**The band gap we want: a search through crystals of the CdI2 type**

The question is which of 10 crystals of the CdI2 type has a band gap of 6.766 eV, within 0.200 eV. I calculate the band gap with WC in FLEUR, one candidate at a time. These values use structures that I first relax with PBE+D3(BJ).

For each candidate, the mean atomic mass is already known. The table gives it.

| candidate | mean atomic mass (u) |
|---|---|
| HfTe2 | 145 |
| HfS2 | 81 |
| TaS2 | 82 |
| HfSe2 | 112 |
| MgBr2 | 61 |
| TiS2 | 37 |
| MgI2 | 93 |
| ZrS2 | 52 |
| MgF2 | 21 |
| MgCl2 | 32 |

Among crystals of the CdI2 type, a higher mean atomic mass mostly goes with a smaller band gap, according to earlier results. That guides which candidate I try. I start with HfS2, which gives 0.749 eV. The result falls short, so a crystal with a lower mean atomic mass comes next. For MgF2 (21 u) I get 6.764 eV. This lies within the tolerance, so the search ends with this crystal after two runs.